At which pressure the lattice parameter b of Ga2In6Te7S (Amm2) reaches 11.53 Å, within 0.03 Å, is determined below by a series of r2SCAN calculations in VASP. The available runs are restricted to the settings 0, 1, 2 and 3 GPa.

At 0 GPa, the first run yields 12.02 Å. It is known that pressure usually shortens the lattice parameters. With the present value too high, the appropriate next setting is 2 GPa, and it gives 11.68 Å. From the last two runs, a linear estimate puts the target at approximately 2.9 GPa. The next run is therefore at 3 GPa, the nearest setting available, and gives 11.52 Å. With this result the target of 11.53 Å is met within the tolerance, and the search ends.